## Which strain along [0001] under uniaxial stress gives AlGaO3 (R3c) the minimum direct gap we want

Using HSE06@PBE in GPAW, we look for the strain along [0001] under uniaxial stress at which AlGaO3 (R3c) reaches a minimum direct gap of 5.784 eV, allowing 0.005 eV either way. The structures used here come from an earlier relaxation with PBEsol. Only a fixed set of settings is available for runs, namely -0.5, 0, +0.5 and +1 %.

At 0 %, the first calculation gives 5.748 eV. That falls short of the target. To see which way to go we need a second run, at +1 %, and it gives 5.674 eV.

From a straight line through the last two points, the target should be at roughly -0.49 %. At -0.5 %, the nearest setting, we get 5.782 eV. The target of 5.784 eV is met within the tolerance, and the search ends here.